Finding the pressure that gives H4C8N (P-1) a chosen minimum direct gap

Using the unnamed code with r2SCAN+D3(BJ), we search for the pressure at which H4C8N (P-1) reaches a minimum direct gap of 1.599 eV, within 0.010 eV. Calculations are available only at the following settings: 0, 1, 2 and 3 GPa.

Our starting point is 2 GPa, which gives 1.403 eV.

This lies below the target. To learn which way the value moves, we add a run at 0 GPa, and it gives 1.605 eV.

The search therefore ends after two runs, since the result is within the tolerance.